The question is which of 14 crystals that contain titanium has a transverse speed of sound of 5.9 km/s, within 0.1 km/s. I calculate the transverse speed of sound for one candidate at a time with MACE-MPA-0 in MACE 0.3.16.

Earlier calculations give the following volume per atom for the candidates.

```
candidate             volume per atom (Å³)
Ti2As2O (Cmcm)                      23.999
ScTiPt2 (Amm2)                      17.246
Lu2TiNbO7 (Cm)                      15.056
Ti2ZnAg (P4/mmm)                    16.492
TiFeP (half-Heusler)                13.742
TiAl2Rh (P4/mmm)                    14.851
Ti4Al3C6 (P6_3/mmc)                 10.757
TiVC (R3m)                          11.985
Mg7Ti (Fm-3m)                       21.925
ZrHfTi2N4 (Cccm)                    10.827
ZrHfTiN3 (I4mm)                     11.305
Zr2TiNiSi4 (Pm)                     15.419
TiMn3O6 (R3)                        11.054
TiCo4Ge (P-6m2)                     11.922
```

In earlier results for crystals that contain titanium, the ones with a larger volume per atom have mostly shown a lower transverse speed of sound. This guides which candidate I try next.

For the first candidate, Ti2As2O, the result is 2.0 km/s. The value is below the target. I move to Ti4Al3C6, whose volume per atom is smaller (10.757 Å³), and obtain 5.8 km/s. That matches the target of 5.9 km/s within the tolerance, and I stop after two runs.